For RhRu (C2), the pressure is varied until the lattice parameter c equals 5.0128 Å within 0.0040 Å. Each run is an r2SCAN calculation in VASP. Runs are available only at the following settings: 0, 4, 8, 12 and 16 GPa.

A first calculation at 0 GPa returns 5.0706 Å. Pressure usually shortens the lattice parameters. With the value too high, this points to 4 GPa as the next setting. Result: 5.0504 Å. A straight line through the last two runs reaches the target at about 11.4 GPa. The nearest available setting is 12 GPa, which gives 5.0145 Å. The target of 5.0128 Å is met within tolerance, and the search stops here.

The following table records each run described above, in the order performed.

| pressure (GPa) | c (Å) |
|---|---|
| 0 | 5.0706 |
| 4 | 5.0504 |
| 12 | 5.0145 |